# Minimum optical phonon frequency as a selection criterion for crystals of space group I-4 that contain sulfur

A minimum optical phonon frequency of 47.59 cm⁻¹, within 3.00 cm⁻¹, is the target of this search among 8 crystals of space group I-4 that contain sulfur. For each candidate, the minimum optical phonon frequency is obtained from a separate PET-OMat-S+D3(BJ) calculation in UPET. Values of mean nearest-neighbour distance from earlier calculations are given for each candidate in the following table.

```
candidate,mean nearest-neighbour distance (Å)
ZnAgPS4,2.1631
In4SeC2S,2.3037
Al4SeC2S,2.0739
YPS4,2.1677
Ga4SeC2S,2.1040
CsZnPS4,2.2841
LiGeBS4,2.0345
LaPS4,2.2132
```

The choice of candidates is guided by earlier results for crystals of space group I-4 that contain sulfur, in which a larger mean nearest-neighbour distance mostly goes with a lower minimum optical phonon frequency. The first candidate is CsZnPS4, for which a minimum optical phonon frequency of 16.94 cm⁻¹ is obtained. This result is below the target, so a crystal with a smaller mean nearest-neighbour distance is taken next: LaPS4, whose mean nearest-neighbour distance is 2.2132 Å. It gives 49.32 cm⁻¹. This is within the tolerance around the target of 47.59 cm⁻¹, so this crystal is the one sought. The search is ended after two runs.